We want to find, among 11 cadmium-doped crystals, one with a substitution energy of 0.41 eV, give or take 0.10 eV. Candidates are calculated one after another with PBEsol in Quantum ESPRESSO 7.5. Earlier calculations provide the distance to the site's neighbours for every candidate, shown here.

```
candidate    crystal structure                      defect  mean distance to neighbours (Å)
NbAu3Te4                 P-43m  Cd-doped, cell of 32 atoms                           2.7757
InSb               zinc blende  Cd-doped, cell of 32 atoms                           2.7829
InN                   wurtzite  Cd-doped, cell of 36 atoms                           2.2309
AlGaCu2O4                P-3m1  Cd-doped, cell of 32 atoms                           2.1606
InHgPt                    P3m1  Cd-doped, cell of 36 atoms                           2.8167
AlF3                      R-3c  Cd-doped, cell of 32 atoms                           2.0892
InAg3               Cu3Au type  Cd-doped, cell of 32 atoms                           2.9182
GaIn2N3                   P3m1  Cd-doped, cell of 36 atoms                           2.2675
Zn3SeS2                   P3m1  Cd-doped, cell of 36 atoms                           2.5441
Al3Ga2In3N8               P3m1  Cd-doped, cell of 48 atoms                           2.2052
In                         fcc  Cd-doped, cell of 27 atoms                           3.2792
```

The choice is guided by earlier results for cadmium-doped crystals, in which candidates with a larger distance to the site's neighbours mostly have a lower substitution energy.

1. We start with Cd-doped Zn3SeS2, which gives 0.55 eV.
2. Too high, then, so we look for a larger distance to the site's neighbours and pick Cd-doped NbAu3Te4 (2.7757 Å). The result is 0.64 eV.
3. The result for Cd-doped NbAu3Te4 has moved away from the target, against the rule of thumb, so the distance to the site's neighbours is clearly not all that counts. The search continues. Since the value is too high, a crystal with a larger distance to the site's neighbours comes next. That is Cd-doped InHgPt, at 2.8167 Å, and it yields 0.43 eV.

The result meets the target of 0.41 eV, so this is the crystal we wanted.